# Search over pressure for a chosen band gap of SeBr (Aea2)

At which pressure does the band gap of SeBr (Aea2) come to 0.922 eV, within 0.005 eV? This was determined from r2SCAN calculations in GPAW 26.7.0. Prior to these calculations, the geometries were relaxed using another method, rev-vdW-DF2. Only a fixed set of settings can be used for the runs, namely 0, 2, 4, 6 and 8 GPa.

Starting at 0 GPa, the result is 0.992 eV. A result that is too high at the edge of the range leaves only one direction open. Accordingly, 2 GPa was chosen next, giving 0.921 eV. The target of 0.922 eV is thus met within tolerance, and the search stops here.